Tuning Y2O3 (R-3c) to a wanted mean nearest-neighbour distance by varying the share of Y replaced by Ga

The question is at which share of Y replaced by Ga the mean nearest-neighbour distance of Y2O3 (R-3c) reaches 1.9595 Å, within 0.0100 Å. I answered it with PBEsol calculations in VASP. The settings available are 0, 25, 50, 75 and 100 %. No other values can be run.

Starting at 50 %, the run gives 2.0017 Å. Too high, but a single run doesn't show the trend. A second run at 0 % gives 2.2235 Å. That step went the wrong way, so the next run is on the other side, at 100 %. It gives 1.9317 Å. The results at 50 % and 100 % fall on either side of the target. A run at 75 %, between the two, gives 1.9663 Å. The result is within the tolerance around the target, which ends the search after four runs.